Search across 11 crystals that contain strontium. Target effective electron mass: 1.1 mₑ ± 0.1 mₑ. Each candidate is run with AM05 in SIESTA 5.4.2. All structures were relaxed with r2SCAN before these calculations. For each candidate, band gap is already known from earlier calculations:

| candidate | structure | band gap (eV) |
|---|---|---|
| Sr2NbAlO6 | P4/mmm | 0.398 |
| SrSc2TiO6 | R32 | 2.275 |
| Sr2Mg3CdBi2Sb2 | Cm | 0.615 |
| Ba2SrTi3O9 | Cmmm | 1.722 |
| SrTiBi2O6 | R32 | 0.822 |
| SrTiGa2O6 | R32 | 1.939 |
| Sr3SeS2 | P-3m1 | 2.413 |
| Sr2InPO6 | P4/mmm | 0.367 |
| SrTa2Bi2O9 | I4/mmm | 2.033 |
| Cs2SrV4O12 | P4/mmm | 2.608 |
| Ba3SrTa2O9 | P6_3/mmc | 3.813 |

The choice follows a trend seen before in crystals that contain strontium. A larger band gap there mostly means a larger effective electron mass. Sr2NbAlO6 is run first and gives 0.4 mₑ. The result is below target, so Ba2SrTi3O9, with a larger band gap of 1.722 eV, is next. It gives 0.6 mₑ. This lies below the target. A crystal with a larger band gap is tried next: Cs2SrV4O12, at 2.608 eV. The result is 2.3 mₑ. Line through the last two results: band gap ≈ 1.983 eV. Nearest candidate left is SrTiGa2O6 at 1.939 eV. It gives 1.1 mₑ. This crystal is the one the search was looking for.